The question is which of 11 crystals of four elements has a maximum zone-centre phonon frequency without LO shift of 714.80 cm⁻¹, within 20.00 cm⁻¹. The maximum zone-centre phonon frequency without LO shift is calculated with PBEsol in the unnamed code, one candidate at a time. Previous calculations have already provided the mean nearest-neighbour distance of all candidates, as shown here:

```
candidate             mean nearest-neighbour distance (Å)
In6Sb3As2P (P3m1)                                    2.68
Ba2LaTaO6 (R-3)                                      2.17
ZrTiTaSi6 (P2)                                       2.58
La2TiMnO6 (Fm-3m)                                    2.07
BaSrGe2O6 (Fm-3m)                                    2.09
NbMnGaCo (F-43m)                                     2.54
Li2In2SeS3 (C2)                                      2.44
Sr2Zn3As2O2 (I4/mmm)                                 2.38
Ba2Ti3PbO9 (P-3m1)                                   2.14
Hf2TiTaN4 (I-4m2)                                    2.19
Mg2SnPbS4 (Cmmm)                                     2.76
```

For crystals of four elements, previous results suggest that the mean nearest-neighbour distance and the maximum zone-centre phonon frequency without LO shift tend to move in opposite directions. So a candidate with a larger mean nearest-neighbour distance is likely to have a lower maximum zone-centre phonon frequency without LO shift.

I started with Hf2TiTaN4, which gives 577.40 cm⁻¹. The result is below the target, so I moved to a crystal with a smaller mean nearest-neighbour distance, namely La2TiMnO6 (2.07 Å). That gives 751.21 cm⁻¹. Fitting a straight line to the last two results gives a mean nearest-neighbour distance of about 2.10 Å. The remaining candidate closest to that is BaSrGe2O6 (2.09 Å), and it comes out at 727.35 cm⁻¹. So this crystal is the one, found after three runs.